**How the strain along a shortest lattice vector under uniaxial stress is chosen to give HfSnSe4 (single layer) a wanted work function**

Here it is shown how the strain along a shortest lattice vector under uniaxial stress can be found at which the work function of HfSnSe4 (single layer) equals 5.938 eV to within 0.008 eV. Each run is a calculation with PBE in GPAW 26.7.0. It should be kept in mind that runs are possible at -2, -1, 0, +1 and +2 % and at no other settings.

To begin with, a calculation is made at 0 %. It gives 5.891 eV. This value is too low. From a single run it cannot be told in which direction to go, so a second run is made at +1 %. It gives 5.939 eV. The result is close enough to the target, 5.938 eV, and no further runs are needed. In total, two runs were made. If the runs are interpolated, exactly 5.938 eV would be reached at about +0.98 %.